This entry finds the biaxial strain in the (001) plane at which the mean nearest-neighbour distance of AlGaSbAs (Pmm2) reaches 2.5340 Å, within 0.0010 Å. Calculations with MACE-MPA-0 in MACE 0.3.16 supply each value. Only the settings -2.4, -1.6, -0.8 and 0 % are available for this search.

A first run at 0 % returns 2.5481 Å. The current value is too high. It is known that stretching a crystal usually moves its atoms apart. This points the search to -1.6 %, and the run there gives 2.5344 Å. This lies within the tolerance, so the search stops here.